**Picking out one of the crystals that contain nitrogen with a given estimated Vickers hardness**

The task is to find, among 13 crystals that contain nitrogen, a crystal with an estimated Vickers hardness of 34.7 GPa, to within 1.0 GPa, calculating one candidate at a time with PBEsol in Quantum ESPRESSO.

Each candidate's bulk modulus is already known from earlier calculations, and the table below lists them:

```
candidate,structure,bulk modulus (GPa)
AlN,P4_2/mnm,189.9
Ga3P2N,P3m1,98.8
GaB3N4,P-43m,315.7
AlGaInN3,Cm,173.0
B3P2N,Imm2,207.4
B2PN,Pmn2_1,227.9
GaB2N3,Imm2,299.1
InN,zinc blende,136.0
Al2PN,Pmn2_1,118.9
Al3As2N,I-4m2,95.1
AlN,R3m,201.8
Sn3N4,I-43d,76.1
GaB2PN2,P3m1,209.4
```

What guides the choice is a trend in earlier results for crystals that contain nitrogen: where the bulk modulus is higher, the estimated Vickers hardness is mostly higher too. Beginning with Sn3N4, we get an estimated Vickers hardness of 6.1 GPa. Since that is too low, GaB2N3, with a higher bulk modulus of 299.1 GPa, is next. Result: 34.4 GPa. So the search stops here, since this crystal is the one we were after, found after two runs.